At which pressure does the lattice parameter c of LiZr2BiSe6 (Pmm2) come to 5.2061 Å, within 0.0030 Å? This is determined with LDA in SIESTA 5.4.2. The accessible settings are limited to 0, 0.5, 1, 1.5 and 2 GPa.

The first run, at 0 GPa, gives 5.2693 Å.

0.5 GPa is chosen next because the value is too high and pressure usually shortens the lattice parameters. It gives 5.2522 Å.

A straight line through the last two runs reaches the target at about 1.85 GPa. The nearest available setting, 2 GPa, gives 5.2071 Å.

The target of 5.2061 Å is thus met within tolerance, after three runs.

For reference, the complete sequence of runs is tabulated below.

```
pressure (GPa)   c (Å)
0               5.2693
0.5             5.2522
2               5.2071
```